# On the biaxial strain in the (001) plane required for a given effective electron mass of Sn3SeO6 (P-1)

Calculations with rev-vdW-DF2, performed in VASP, are used to determine the biaxial strain in the (001) plane at which Sn3SeO6 (P-1) attains an effective electron mass of 0.708 mₑ, to within 0.004 mₑ. The set of settings at which calculations were possible is limited to -1.6, -0.8, 0, +0.8 and +1.6 %.

The search begins at +1.6 %, where the value obtained is 0.626 mₑ. A value that is too low at an extreme setting leaves only one direction open. Accordingly, +0.8 % was examined next, and it gave 0.654 mₑ. Drawing a straight line through the two most recent results suggests about -0.74 %. The run is therefore made at -0.8 %, the nearest available setting, and yields 0.684 mₑ. On a linear estimate from the last two points, the target should be reached at roughly -2.08 %. At -1.6 %, the nearest setting available, the calculation gives 0.707 mₑ. This value meets the target of 0.708 mₑ within the tolerance, so no further runs are required.